### Progress on adjusting strain along [111] under uniaxial stress to bring the Debye temperature of Ge (diamond) to a target value

We want to find the strain along [111] under uniaxial stress at which the Debye temperature of Ge (diamond) comes to 351.51 K, to within 0.50 K, using PBEsol calculations in Quantum ESPRESSO 7.5. The available settings are -2.4, -1.2, 0, +1.2 and +2.4 %, and any answer must come from this list.

Our first calculation was done at 0 %. It gives 348.30 K. This is too low. A single run says nothing about which way the value moves, so we tried +1.2 % as well and got 344.43 K. The last two runs define a straight line that crosses the target at about -1.0 %. At -1.2 %, the closest setting we can use, the result is 349.50 K. Taking a straight line through the last two runs, we expect the target near -2.2 %. The run at -2.4 %, the nearest setting available, gives 351.33 K. That result falls inside the tolerance, and the search ends after four runs.